Finding the pressure at which InPd (CsCl type) reaches a chosen Fermi velocity

This part asks at which pressure the Fermi velocity of InPd (CsCl type) comes to 10.44 ×10⁵ m/s, with a tolerance of 0.07 ×10⁵ m/s. To answer this, calculations were run with PBE in Quantum ESPRESSO. No settings other than 0, 2.5, 5, 7.5 and 10 GPa can be used in the calculations.

The search starts at 0 GPa, where the result is 9.45 ×10⁵ m/s. Since the first result was too low and it came from the setting at the very end of the range, the search had to move in the only direction left. This led to 5 GPa, which gave 10.14 ×10⁵ m/s. Drawing a straight line through the last two results puts the target at about 7.2 GPa. The closest available setting is 7.5 GPa, and there the value is 10.47 ×10⁵ m/s. The result is within the tolerance, so the search is complete after three runs.

All of these runs are collected in the following table, in the order they were carried out.

| pressure (GPa) | mean Fermi velocity (×10⁵ m/s) |
|---|---|
| 0 | 9.45 |
| 5 | 10.14 |
| 7.5 | 10.47 |